The task is to find the share of Ga replaced by Al that brings the lattice parameter a of Ga3InO6 (R3) to 5.0358 Å, within 0.0080 Å. Each run is a calculation with LDA in VASP. The allowed settings are 0, 33.3, 66.7 and 100 %, and no others.

A first calculation at 0 % yields 5.0902 Å. The first setting lies at the end of the range. Its value is too high. So the search continues on the one side that is left, with 33.3 %. This gives 5.0358 Å. The tolerance is met. The search took two runs.